Which share of Sn replaced by Ge gives SnPbP2 (P3m1) a volume per atom of 27.02 Å³? A deviation of up to 0.20 Å³ is accepted. The volume per atom is calculated with r2SCAN+D3(BJ) in VASP 6.6.1. The choice of setting is limited to 0, 33.3, 66.7 and 100 %.

We start at 0 % and get 30.54 Å³. The result is too high, and the first run sat at the edge of the range. So only one direction is left. Running 33.3 % gives 29.33 Å³. A linear estimate from the last two points gives about 97 %. We run the closest available setting, 100 %, and get 27.16 Å³. The target is 27.02 Å³, and this result lies within the tolerance. We stop here.